## Reaching a chosen mean nearest-neighbour distance in GaN (zinc blende) by adjusting the shear strain between [110] and [001]

We determine the shear strain between [110] and [001] at which the mean nearest-neighbour distance of GaN (zinc blende) reaches 1.9231 Å within 0.0007 Å, using PBEsol+D3(BJ) calculations in the unnamed plane-wave code. The accessible settings are limited to 0, +1.5, +3 and +4.5 %.

The first run, at +1.5 %, gives 1.9321 Å. This is too high, and one run does not indicate the direction, so a second run at +3 % follows. It gives 1.9276 Å. Linear estimation from the last two points suggests about +4.5 %, so +4.5 % is run next, yielding 1.9232 Å. This lies within the tolerance of the target, so the search ends after three runs.